Effective hole mass across crystals of space group Pm: finding a crystal with a set value

Problem: which of 11 crystals of space group Pm has an effective hole mass of 1.26 mₑ, within 0.05 mₑ? The effective hole mass is calculated for one candidate at a time with rVV10 in the unnamed code.

Before starting, we collect the band gap of each candidate from earlier calculations in a table.

```
candidate    band gap (eV)
WMo3Se12               0.3
WMo3S12                0.7
Ge7SnSe7S              0.7
Th2Se3S3               1.3
Cr3WO12                1.1
Pt2Sn2Se5S3            0.4
SnPb5O6                0.8
ThSe2S                 1.0
CdHg3O4                0.5
Mo4Te7Se               0.6
WMo3O12                1.4
```

For crystals of space group Pm, a larger band gap mostly goes with a larger effective hole mass, as earlier results show. We use this to choose. Starting with Mo4Te7Se, the calculation gives an effective hole mass of 1.76 mₑ. Too high, then. Next is Pt2Sn2Se5S3, whose band gap of 0.4 eV is smaller, and it yields 0.37 mₑ. A straight line through the last two results puts the target at a band gap of about 0.5 eV. Of the remaining candidates, CdHg3O4 (0.5 eV) comes nearest and gives 1.29 mₑ. That result matches the target of 1.26 mₑ, and the search stops after three runs.